This entry searches 12 phosphorus-doped crystals for a change in volume per atom of 1.57 %, within 0.20 %. Each candidate is calculated in turn with PBEsol in VASP. The table lists the distance to the site's neighbours of each candidate, taken from earlier calculations.

| candidate | crystal structure | defect | mean distance to neighbours (Å) |
|---|---|---|---|
| Zr4Al2CN | P-3m1 | P-doped, cell of 32 atoms | 2.427 |
| Zn3SeS2 | P3m1 | P-doped, cell of 24 atoms | 2.295 |
| SiC | wurtzite | P-doped, −0.75% biaxial strain in the (0001) plane, cell of 36 atoms | 2.150 |
| K3SbTe4 | I-43m | P-doped, cell of 32 atoms | 2.435 |
| Hg5TeS4 | I-4m2 | P-doped, cell of 50 atoms | 2.459 |
| Si3Ge2 | Cm | P-doped, cell of 30 atoms | 2.365 |
| Cu2O | Pn-3m | P-doped, cell of 24 atoms | 2.127 |
| Cd3Se2S | R3 | P-doped, cell of 24 atoms | 2.492 |
| Zr2HfCN2 | P-3m1 | P-doped, cell of 24 atoms | 2.438 |
| MgCdTe2 | P3m1 | P-doped, +1.6% biaxial strain in the (0001) plane, cell of 36 atoms | 2.519 |
| Si3Pb | R3m | P-doped, cell of 28 atoms | 2.534 |
| MoN | P6_3mc | P-doped, cell of 32 atoms | 2.333 |

Among phosphorus-doped crystals, those with a larger distance to the site's neighbours mostly have a smaller change in volume per atom. The search uses this as a guide. First candidate: P-doped K3SbTe4, with a change in volume per atom of −1.56 %. Too low. P-doped Zn3SeS2 is chosen next for its smaller distance to the site's neighbours of 2.295 Å. The result is −0.01 %. By a straight line through the last two results, the target lies at a distance to the site's neighbours of about 2.152 Å. Among those not yet calculated, P-doped SiC is closest, with 2.150 Å. Its result is 1.62 %. The crystal meets the target. No further candidates are needed.